### Finding the strain along [001] under uniaxial stress at which EuNb2O6 (P4/mmm) reaches a target volume per atom

At what strain along [001] under uniaxial stress does EuNb2O6 (P4/mmm) reach a volume per atom of 13.38 Å³, within 0.01 Å³? Calculations with PBEsol in VASP can answer that, as follows. The set of settings is fixed at -2, -1, 0, +1 and +2 %, and runs outside that set are not possible.

At 0 % the result is 13.51 Å³. So far the result is too high, and because stretching a crystal usually gives it more volume, the search moves to -1 %. That run gives 13.45 Å³. The linear estimate from the last two runs is about -2.2 %. The nearest setting I can use is -2 %, and it gives 13.38 Å³. That falls within the tolerance around the target, which ends the search.